# Matching a required longitudinal speed of sound within a set of crystals of space group P4/mmm

Here is a search problem. Which of these 13 crystals of space group P4/mmm has a longitudinal speed of sound of 6.595 km/s to within 0.200 km/s? We answer it with MACE at the MACE-MPA-0 level, one candidate after another. To guide the choice, we use the mean atomic mass, which is known for all candidates:

| candidate | mean atomic mass (u) |
|---|---|
| Ba3CaN2O | 71 |
| GaCo4Ru3 | 76 |
| NbAl2Ru3 | 75 |
| Hf2VNi | 117 |
| Cr2Fe2C | 46 |
| MnNi6Sn | 66 |
| ZrCrN2 | 43 |
| ScGaN2 | 36 |
| TaAlC2 | 58 |
| YAlN2 | 36 |
| TiCdSeO2 | 54 |
| ZrVAl6 | 38 |
| ZrTaSi2 | 82 |

For crystals of space group P4/mmm, earlier results show the mean atomic mass and the longitudinal speed of sound mostly moving in opposite directions, so a higher mean atomic mass suggests a lower longitudinal speed of sound. That guides our choice.

1. Our first calculation is for YAlN2, and it gives a longitudinal speed of sound of 8.082 km/s.
2. Too high a result points to a higher mean atomic mass, and TaAlC2, at 58 u, is calculated next, yielding 6.497 km/s.

This crystal fits the target, and the search is done.